We look for the thickness of a hydrogen-capped film with (11-20) faces that gives SiGe3 (P3m1) a band gap of 1.5 eV, within 0.1 eV, using HSE06 calculations in VASP. Before these calculations, the crystal structures were relaxed with PBEsol. The available runs cover 5.9, 7.9, 9.9 and 11.9 Å and nothing in between.

The search opens at 9.9 Å, where the result is 1.8 eV. To see which way the value moves after a first result that is too high, we add a run at 7.9 Å and obtain 2.1 eV.

That step went the wrong way, so the next run lies on the other side, at 11.9 Å. It gives 1.5 eV. This result falls inside the tolerance, and the search stops here.